## Finding the share of S replaced by Se that sets the lattice parameter a of MgS (rock salt)

The target is a lattice parameter a of 5.3786 Å for MgS (rock salt), with a tolerance of 0.0100 Å. The share of S replaced by Se is varied, and each setting is calculated with LDA in CP2K. Only the values 0, 50, 75 and 100 % can be sampled in the calculations.

A first run at 0 % yields 5.1681 Å. Run one used the outermost setting, and the value came out too low. The remaining settings are all on one side. The search moved to 75 %. This run gave 5.3789 Å. This meets the target of 5.3786 Å within the tolerance. The search ends. Between the runs, an interpolation puts the exact value of 5.3786 Å at about 74.9 %.